Calculations with PET-OMAD-S in UPET 0.3.1 were used to find the pressure that brought the lattice parameter c of W4N3 (I4/mmm) to 8.438 Å, within 0.007 Å. Only the settings 0, 2, 4 and 8 GPa were available for runs.

Started at 0 GPa. Result: 8.494 Å. The value so far was too high. Since pressure usually shortens the lattice parameters, the next run used 2 GPa, on the side this pointed to, and gave 8.473 Å. Fitting a straight line to the last two runs gave about 5.3 GPa. The closest setting on hand, 4 GPa, was run next and gave 8.453 Å. The change went toward the target but did not reach it. A run further on, at 8 GPa, gave 8.418 Å. The search ended without a match. The target, 8.438 Å, lay between the results for 4 GPa and 8 GPa, two neighbouring settings, yet both missed it by more than the tolerance. 4 GPa came closest at 8.453 Å. Linear interpolation put the target at roughly 5.7 GPa.